Finding the strain along [010] under uniaxial stress that gives NaSi2N3 (Cmc2_1) a target minimum direct gap

At which strain along [010] under uniaxial stress does the minimum direct gap of NaSi2N3 (Cmc2_1) reach 5.85 eV, within 0.01 eV? You answer this with HSE06 calculations in VASP 6.6.1. You start from structures that were already relaxed with PBEsol. Only the settings -2.4, -1.6, -0.8 and 0 % are available for runs.

The search begins at 0 %, which gives 5.81 eV. Since the first run sits at an end of the available range and falls short of the target, the search continues on the one side that is left. The next run uses -0.8 % and gives 5.85 eV. This lies within the tolerance, so the search stops.